Matching a target strain normal to the plane in Y2Sc3In2N7 (R3m) by varying the biaxial strain in the (0001) plane

The question here is at which biaxial strain in the (0001) plane the strain normal to the plane of Y2Sc3In2N7 (R3m) reaches −0.38 %, within 0.06 %. We answer it with PBEsol calculations in VASP. Only the settings -1, -0.5, +0.5 and +1 % were available for the runs.

Starting at −1 %, we obtain 0.55 %. With the value too high, the choice of the next setting follows from the fact that a crystal that is stretched in a plane usually gets thinner across it. Accordingly, +0.5 % is tried next, and it yields −0.27 %. The last step went the right way but not far enough, so the next run is at +1 %, further on. It gives −0.55 %. The target of −0.38 % lies between the results for +0.5 % and +1 %. These are neighbouring settings, and neither is within the tolerance, so the search stops without a match. Of the two, +0.5 % is closer, at −0.27 %. Drawing a straight line between the results, the target would be reached at about +0.70 %.